At which biaxial strain in the (0001) plane does the strain normal to the plane of Hf2CN (R-3m) come to 0.65 %, within 0.07 %? We settle this by calculations with MACE-MPA-0 in MACE 0.3.16. Calculations are available only at the following settings: -1, -0.5, +0.5 and +1 %.

At -0.5 %, the first run gives 0.34 %.

With the result too low, we can rely on a simple physical fact: a crystal that is stretched in a plane usually gets thinner across it. The setting that this suggests next is -1 %, and it gives 0.69 %.

With that, the target is met within the tolerance, and the search ends.